I need the strain along [100] under uniaxial stress at which Sn5Se3S2 (R-3m) has a mean nearest-neighbour distance of 2.9595 Å, with a tolerance of 0.0003 Å. To find it I ran CHGNet 0.3.0 calculations in the chgnet package at several settings. I can run the calculation at -3, -2, -1 and 0 % and at no other setting.

My first setting was 0 %, which gives 2.9677 Å. The value so far is too high. Since stretching a crystal usually moves its atoms apart, I moved to −2 %, which gave 2.9603 Å. Closer, but still short of the target. Going further, to −3 %, gives 2.9595 Å. This value is acceptable, and I stopped the search.